We determine the strain along [010] under uniaxial stress at which the minimum direct gap of ZrCl4 (P2/c) reaches 5.81 eV to within 0.01 eV, using PBE0@PBE calculations in GPAW 26.7.0. The calculations employ structures relaxed in advance with PBE+D3(BJ). Runs are available exclusively at -4.5, -3, -1.5 and 0 %, and no intermediate settings were examined.

The first calculation, at 0 %, gives 5.95 eV.

The starting setting lay at the end of the available range and produced a value that was too high. Only settings on one side are thus admissible, and -1.5 %, tested next, gives 5.91 eV.

A linear estimate based on the last two runs places the target near -5.3 %. The closest setting available is -4.5 %, which yields 5.81 eV.

As this matches 5.81 eV within the tolerance, the procedure is complete after three runs.